Screening crystals that contain cadmium by maximum atomic spin moment

The question is which of 10 crystals that contain cadmium has a maximum atomic spin moment of 2.93 μB, within 0.10 μB. The maximum atomic spin moment is calculated with PBEsol in GPAW, one candidate at a time. Each candidate has a known volume per atom from previous calculations. The table shows these values.

| candidate | structure | volume per atom (Å³) |
|---|---|---|
| MnIn2CdCl6 | R3 | 27.5 |
| CdCoSn2O6 | R3 | 12.0 |
| MnCdTe2 | P4/mmm | 25.0 |
| CdCoO3 | cubic perovskite | 10.2 |
| CrCdTeS | P3m1 | 20.9 |
| CdCoF4 | Cmmm | 13.3 |
| CdFeO2 | P4/mmm | 11.4 |
| CdCoO2 | R-3m | 10.9 |
| VCd2Ge | P4/mmm | 17.5 |
| MnCdTe2 | P3m1 | 32.0 |

Earlier results for crystals that contain cadmium show a trend. Those with a larger volume per atom mostly have a larger maximum atomic spin moment. This trend guides the choice of candidates. The first crystal tried is CdCoO3, with a maximum atomic spin moment of 1.78 μB. The result is below the target. The next candidate should have a larger volume per atom. That is CrCdTeS, at 20.9 Å³, which gives 2.99 μB. This crystal meets the target. No further candidates were checked.